The aim here is to find, among 14 crystals that contain yttrium, one with an electronic permittivity of 7.17 to within 0.20. Each candidate gets its own r2SCAN calculation in the unnamed code, one after the other. We already have the band gap for all candidates from earlier work, as follows.

```
candidate	band gap (eV)
YSc3InN5 (R3m)	0.876
YGaCO (P6_3mc)	1.946
Cs2YAgF6 (Fm-3m)	3.892
Y2ScAg3O6 (C2/m)	2.739
YScSi2O7 (C2)	5.293
LaY3O6 (Cm)	4.504
Y2Sc3In3N8 (Pmm2)	1.459
Y2Si2O7 (C2/m)	5.455
Y2Sc2Ga2InN7 (Imm2)	1.502
Y2O3 (P-3m1)	4.687
YV2GaO8 (I-4)	2.263
Li2YSbTe4 (P2/m)	1.119
YCuO2 (R-3m)	2.919
YScCO (P6_3mc)	1.609
```

Previous calculations on crystals that contain yttrium show a pattern: where the band gap is larger, the electronic permittivity is mostly lower. This steers our choice. The first candidate is LaY3O6, and it gives 4.22. To bring the value up to the target, we chose a crystal with a smaller band gap, namely Y2ScAg3O6 at 2.739 eV. The result is 4.86. That is too low, so we moved to a crystal with a smaller band gap: Y2Sc3In3N8, at 1.459 eV. It gives 8.51. Drawing a straight line through the two latest results, the target should sit at a band gap of roughly 1.929 eV. Among those left, YGaCO is nearest at 1.946 eV. Its result is 7.16. That matches the target of 7.17, so this crystal is our answer and the search is done.